The target is an elastic constant C11 of 83.3 GPa for ZnSe (zinc blende), with a tolerance of 0.7 GPa. The setting varied is the pressure. Each run uses PBE in VASP 6.6.1. Calculations could be carried out at 0, 1, 2 and 3 GPa and at no other settings.

A first calculation at 0 GPa returns 79.5 GPa. Since the first setting lies at one end of the range, a result that is too low leaves only one side open. The search moves to 2 GPa. This run gives 87.7 GPa. Fitting a straight line to the last two runs points to about 0.9 GPa. We take 1 GPa as the nearest option. The result is 83.8 GPa. This is close enough to the target value of 83.3 GPa. The search therefore ends.